The biaxial strain in the (001) plane at which the maximum zone-centre phonon frequency without LO shift of AlPO4 (I-4) reaches 1090 cm⁻¹, within 1 cm⁻¹, was sought by calculations at the PBEsol level with the unnamed plane-wave code. The accessible settings are restricted to -2, -1, 0, +1 and +2 %, and no runs are possible at any other value.

Initially, -2 % was used, and 1084 cm⁻¹ was obtained. A value below the target was obtained in the first run, which used a setting at one end of the range. The search is therefore continued on the one remaining side, with -1 %. The result is 1086 cm⁻¹. A straight line through the last two runs reaches the target at about +1.0 %. The nearest available setting, +1 %, was used next and gave 1095 cm⁻¹. The last two results, joined by a straight line, place the target at about -0.1 %. At 0 %, the nearest setting available, 1090 cm⁻¹ was obtained. This lies within the tolerance, and the search is ended.